### Searching crystals of four elements for a wanted formation energy

Using SevenNet with SevenNet-0, I went through 11 crystals of four elements one at a time to find one with a formation energy of -0.71 eV/atom, within 0.10 eV/atom. The table lists the mean nearest-neighbour distance of each candidate, known from previous calculations.

```json
[
  {"candidate": "AlGaIn2N4 (Cmmm)", "mean nearest-neighbour distance (Å)": 2.1152},
  {"candidate": "Sr2CaHf2O7 (I4mm)", "mean nearest-neighbour distance (Å)": 2.1708},
  {"candidate": "TiAl2CoNi2 (P3m1)", "mean nearest-neighbour distance (Å)": 2.4616},
  {"candidate": "Sr2HfNbO6 (P2_1/c)", "mean nearest-neighbour distance (Å)": 2.1724},
  {"candidate": "MgHgTeSe (P3m1)", "mean nearest-neighbour distance (Å)": 2.6755},
  {"candidate": "Ti2CdSnO6 (R3)", "mean nearest-neighbour distance (Å)": 1.9821},
  {"candidate": "HfNbPb2O6 (Pmm2)", "mean nearest-neighbour distance (Å)": 2.1527},
  {"candidate": "Hf2Ti2MoN5 (R3m)", "mean nearest-neighbour distance (Å)": 2.1751},
  {"candidate": "Cu3Ag3Au2Sn4 (P2/m)", "mean nearest-neighbour distance (Å)": 2.7610},
  {"candidate": "KYTi2O6 (Amm2)", "mean nearest-neighbour distance (Å)": 2.0195},
  {"candidate": "LiLaGeP2 (Pmmm)", "mean nearest-neighbour distance (Å)": 2.6584}
]
```

Among crystals of four elements, a larger mean nearest-neighbour distance has mostly gone with a higher formation energy in earlier results, so the search uses that as a guide. Starting with MgHgTeSe, the calculated formation energy is -0.58 eV/atom. Too high. Going to a smaller mean nearest-neighbour distance, I picked TiAl2CoNi2 (2.4616 Å), which gives -0.66 eV/atom. This crystal fits the target of -0.71 eV/atom. The search ends here.